PdIrSi2 (Pmn2_1): density against biaxial strain in the (001) plane

At which biaxial strain in the (001) plane does the density of PdIrSi2 (Pmn2_1) come to 9.97 g/cm³? The answer is found by calculations with PBEsol in Quantum ESPRESSO. A deviation of up to 0.03 g/cm³ is accepted. The available settings are limited to -3, -1.5, 0, +1.5 and +3 %.

The starting setting is 0 %. The calculated value there is 10.31 g/cm³. The value so far is too high. Since stretching a crystal usually lowers its density, the next setting is taken from the side this points to. That setting is +1.5 %. It gives 10.14 g/cm³. A linear estimate from the last two runs puts the target near +3.0 %. The closest setting that can be used is +3 %. It gives 9.98 g/cm³. The result is close enough to the target. The search finishes after three runs.